## Selecting from sheets that contain selenium by electron affinity

Among 10 sheets that contain selenium, the aim is an electron affinity of 5.4 eV within 0.1 eV. Candidates are calculated one after another with LDA in GPAW.

From earlier calculations, the band gap of every candidate is already known, as listed below.

```json
[
  {"candidate": "Hf2Se3S", "form": "single layer", "band gap (eV)": 0.4},
  {"candidate": "GeSnSe2S2", "form": "single layer", "band gap (eV)": 0.3},
  {"candidate": "Sc2TeSe2", "form": "single layer", "band gap (eV)": 0.9},
  {"candidate": "TaReSe4", "form": "single layer", "band gap (eV)": 1.3},
  {"candidate": "Pt2SnTe2Se2S2", "form": "single layer", "band gap (eV)": 1.3},
  {"candidate": "Y2TeSe2", "form": "single layer", "band gap (eV)": 0.9},
  {"candidate": "MnSnP2Se5S", "form": "single layer", "band gap (eV)": 0.5},
  {"candidate": "WMoSe3S", "form": "single layer", "band gap (eV)": 1.7},
  {"candidate": "HfSe2", "form": "2 layers", "band gap (eV)": 0.2},
  {"candidate": "Sc2Se3", "form": "single layer", "band gap (eV)": 1.2}
]
```

Since earlier results for sheets that contain selenium show a smaller electron affinity mostly where the band gap is larger, the candidates are chosen with this in mind.

A first calculation, for WMoSe3S, yields an electron affinity of 3.9 eV.

This is too low, so a crystal with a smaller band gap comes next: Hf2Se3S, whose band gap is 0.4 eV. It gives 5.3 eV.

With this crystal found, the search is complete after two runs.